The Young's modulus of crystals that contain yttrium and a search for a chosen value

This search asks which of 12 crystals that contain yttrium reaches a Young's modulus of 34.90 GPa, within 6.00 GPa. We use MACE-MPA-0 in MACE and calculate one candidate at a time. We begin with what earlier calculations tell us: the volume per atom of every candidate, shown in the table below.

\begin{tabular}{lrr}
\hline
candidate & structure & volume per atom (Å³) \\
\hline
LiYCu4 & F-43m & 15.60 \\
YIn2N3 & P-3m1 & 13.71 \\
Y3BiSe4 & Pm-3m & 25.51 \\
Y2Si3O9 & P6\_3/mcm & 13.67 \\
Gd2YSbC & P4/mmm & 24.01 \\
Y6ScInN8 & P2/m & 14.16 \\
YAlGaBiO6 & R3 & 11.60 \\
Y2ScAg3O6 & C2/m & 16.16 \\
Y4TeSeO4 & Cmmm & 18.60 \\
YSc2BiO6 & P-3m1 & 14.35 \\
NaYZr2O6 & Fm-3m & 14.19 \\
Y2SiGeO7 & Pm & 13.83 \\
\hline
\end{tabular}

A useful guide here comes from earlier results for crystals that contain yttrium. In these, a larger volume per atom is mostly found together with a lower Young's modulus, and we chose candidates accordingly. The first candidate is YSc2BiO6, and its Young's modulus comes out as 146.88 GPa. Since we are above the target, we look for a larger volume per atom. For Gd2YSbC it is 24.01 Å³, and the result is 87.08 GPa. The result is above the target. Following the rule of thumb, we turn to a larger volume per atom and try Y3BiSe4 (25.51 Å³), which gives 38.12 GPa. With this result the crystal meets the requirement, and the search stops.